This part of the data set asks at which share of As replaced by N the maximum zone-centre vibration frequency of InAs (zinc blende) reaches 464.57 cm⁻¹, within 9.00 cm⁻¹. The answer comes from calculations with PET-OMAD-S in UPET 0.3.1. Within this data set, results can only be looked up at 0, 25, 50, 75 and 100 %.

At 100 %, the first calculation gives 556.76 cm⁻¹.

The search started at one end of the available settings. That first value is too high, so the remaining candidates all lie on one side, and 75 % comes next. Its result is 469.68 cm⁻¹.

That lies close enough to the target of 464.57 cm⁻¹, so no further runs are needed.